The search looks for the biaxial strain in the (001) plane that brings the net spin moment per atom of Mn3Ni3Sn2 (Amm2) to 0.93 μB within 0.01 μB, using PBEsol calculations in VASP. Calculations can be run at -2.4, -1.2, 0, +1.2 and +2.4 % and at no other settings.

A first run at -1.2 % yields 0.85 μB. The result lies below the target, and a single run gives no direction. The run at -2.4 % gives 0.83 μB. Drawing a straight line through the last two runs puts the target at about +3.6 %. The run at +2.4 %, nearest to it, gives 0.97 μB. A straight line through the last two runs reaches the target at about +1.0 %. The nearest available setting, +1.2 %, gives 0.93 μB. With this result inside the tolerance, the search for 0.93 μB is complete.